### A target minimum direct gap among crystals of space group Cm

Using SIESTA and LDA, the minimum direct gap of 10 crystals of space group Cm is calculated one candidate at a time until a value of 1.89 eV within 0.10 eV is found. The geometries used here were obtained from an earlier relaxation with r2SCAN. For every candidate, the mean atomic mass is available in advance, as listed here.

\begin{tabular}{lr}
\hline
candidate & mean atomic mass (u) \\
\hline
Al2InBN4 & 29.5 \\
MgZnCd4Te6 & 108.7 \\
Al3In2BN6 & 33.8 \\
ScAlO3 & 24.0 \\
Al2InBAs4 & 59.9 \\
AlGa4InN6 & 42.1 \\
Ge2SnTe2Se & 99.7 \\
GaAlN2 & 31.2 \\
Al2InBP4 & 37.9 \\
Y2Sc3Al3N8 & 31.6 \\
\hline
\end{tabular}

Among crystals of space group Cm, a higher mean atomic mass has mostly gone with a smaller minimum direct gap in earlier results. The choice of candidate is guided by this.

1. The first candidate is GaAlN2, with a calculated minimum direct gap of 3.10 eV.
2. With the result too high, Al2InBAs4 is calculated next, as its mean atomic mass of 59.9 u is higher. The value obtained is 0.15 eV.
3. The last two results, joined by a straight line, point to a mean atomic mass of about 43.0 u. The candidate AlGa4InN6, with 42.1 u, lies closest and gives 1.83 eV.

The target of 1.89 eV is met, so this is the crystal that was looked for.